Finding the biaxial strain in the (110) plane that gives KLaSn2O6 (P4/mmm) its desired volume per atom

Calculations with LDA, performed in VASP, are used to locate the biaxial strain in the (110) plane at which KLaSn2O6 (P4/mmm) has a volume per atom of 13.13 Å³, within 0.01 Å³. Calculations are available only at the following settings: 0, +0.5, +1 and +1.5 %.

The search begins at 0 %, where the result is 13.05 Å³.

It is well established that stretching a crystal usually gives it more volume. As the current result was too low, the setting +1 % was the sensible next choice, and it returned 13.21 Å³.

On a linear estimate from the last two runs, the target lies near +0.50 %. The nearest setting on offer is +0.5 %, with a result of 13.13 Å³.

That is close enough to the target of 13.13 Å³, so the search stops after three runs.